The band gap of SnO (Pmn2_1) is to be brought to 3.38 eV, within 0.05 eV, by adjusting the number of layers. Each setting is calculated with HSEsol using VASP 6.6.1. All crystal structures were relaxed beforehand with rVV10. Calculations are available only at the following settings: 1, 2, 3 and 4 layers.

Starting at 4 layers, the result is 2.42 eV. The first run was made at a setting at one end of the range, and its value was too low, so only settings on one side remain. The next run therefore uses 3 layers, which gives 2.60 eV.

The change was in the right direction but too small. Going on to 2 layers gives 2.88 eV. Continuing in the same direction, the next run is made at 1 layer, and gives 3.35 eV. The result agrees with the target of 3.38 eV within the tolerance, so the search stops here.